### Search among crystals of 5 elements for a set band gap

This entry records a search among 13 crystals of 5 elements for one with a band gap of 0.9 eV, within 0.1 eV. Candidates are calculated one after another with rSCAN, using GPAW 26.7.0. All structures used here had previously been relaxed with PBEsol.

For each candidate, the mean atomic mass is known in advance:

```
candidate       structure  mean atomic mass (u)
Ta3Nb2VAsP5            Cm                  84.1
AlGaIn4As2P4         C222                  69.1
LaScAlBiO6            I-4                  51.6
LiY3TeSeS3            P-6                  64.0
Al2Ga3InAs2N4          P1                  48.7
Cs2AgBiI4Br2       I4/mmm                 125.0
LaScInBiO6             Pm                  60.4
CsRbTiI3Br3            C2                  98.5
ScGa2In3Cu6O12      P-31m                  45.9
CsRbGeI3Br3            C2                 101.3
ScAlGaBiO6             R3                  44.7
ScAlGaIn3N6            Cm                  47.5
ZnCdSiGeO6             R3                  37.4
```

Among crystals of 5 elements, a higher mean atomic mass has mostly gone with a smaller band gap in earlier results. The search uses this to pick the next candidate. The first calculation, for ScAlGaIn3N6, gives a band gap of 1.4 eV. The value is above the target. The next candidate has a higher mean atomic mass: LaScInBiO6, at 60.4 u, which gives 2.4 eV. The result for LaScInBiO6 moved away from the target, against the rule of thumb, so the mean atomic mass is not all that counts. As the result is too high, the search moves to a higher mean atomic mass, choosing CsRbTiI3Br3 (98.5 u). This gives 0.9 eV. With this result the crystal sought has been found, and the search ends.